## Adjusting the share of K replaced by Cs to set the band gap of KLaS2 (R-3m)

The search concerned KLaS2 (R-3m): at which share of K replaced by Cs would its band gap be 4.020 eV, within 0.010 eV? It was carried out with B3LYP in Quantum ESPRESSO. The crystal structures had been relaxed beforehand with PBEsol. Only the settings 0, 33.3, 66.7 and 100 % were open to calculation.

The search began at 100 %, where the value came out at 3.812 eV. The opening run sat at the limit of the available settings and fell short of the target. With every remaining setting lying on one side, 66.7 % followed and gave 3.900 eV.

By a linear estimate through the last two points, the target lay at about 21 %. At 33.3 %, the nearest setting that could be used, the result was 3.966 eV. A straight line through the last two runs reached the target at about 6 %. The nearest available setting was 0 %, which gave 4.017 eV. Since the value was within the tolerance, the search concluded, having required four runs in all.